# Density of Pt3Rh (Cu3Au type) as a function of biaxial strain in the (001) plane

Which biaxial strain in the (001) plane brings the density of Pt3Rh (Cu3Au type) to 18.94 g/cm³? We accept results within 0.02 g/cm³. Each run is done with VASP at the r2SCAN level. The list of possible settings is fixed: -1.2, 0, +1.2 and +2.4 %. Runs at other settings are not possible.

At 0 %, the first calculation gives 19.12 g/cm³. The last result is too high. The relevant physics is that stretching a crystal usually lowers its density. +1.2 % lies on the side this suggests. Its result is 18.95 g/cm³. The result falls within the tolerance. The search is done, with two runs in total.